For Ti2VMoN4 (Cm), we look for the biaxial strain in the (010) plane at which the volume per atom equals 9.57 Å³ to within 0.02 Å³. Each run uses PET-MAD-S 1.6 in UPET 0.3.1. The available runs cover 0, +1.2, +2.4 and +3.6 % and no other settings.

At 0 %, the first result is 9.45 Å³. Setting +1.2 % is tried next and gives 9.57 Å³. The choice follows from the last result being too low, since stretching a crystal usually gives it more volume. This is within the tolerance, so the search stops here.